Which of 12 crystals that contain nitrogen has a band gap of 4.096 eV, within 0.100 eV? We calculate the band gap with HSE06@PBE in GPAW 26.7.0, one candidate after another. A relaxation with r2SCAN provides the crystal structures used here.

For all candidates, the mean atomic mass is known in advance, as the following table shows.

```
candidate             mean atomic mass (u)
Ge2SnN4 (P2_1/m)                      45.7
NaSeCN (R3m)                          32.0
LaZrNO2 (I2_12_12_1)                  55.2
Zr3Si6Ge3N16 (P1)                     31.6
Al2InN3 (Cmc2_1)                      35.1
ZrBN2Cl (I-4m2)                       33.1
Ge3Sn3N8 (C2)                         49.0
Zn3SiGe2N6 (C2/m)                     37.8
Ca2NCl (R-3m)                         32.4
AlNO4 (P3_121)                        17.5
AlInB2N4 (Pm)                         27.4
SrZn2N2 (P-3m1)                       49.3
```

Earlier results for crystals that contain nitrogen show that those with a higher mean atomic mass mostly have a smaller band gap. This guides the choice of candidates.

For the first candidate, SrZn2N2, the calculation yields 1.684 eV.

We continue with ZrBN2Cl, whose mean atomic mass is lower at 33.1 u, because the last result is too low. This yields 4.049 eV.

This gives 4.049 eV for ZrBN2Cl, close enough to 4.096 eV, and two runs complete the search.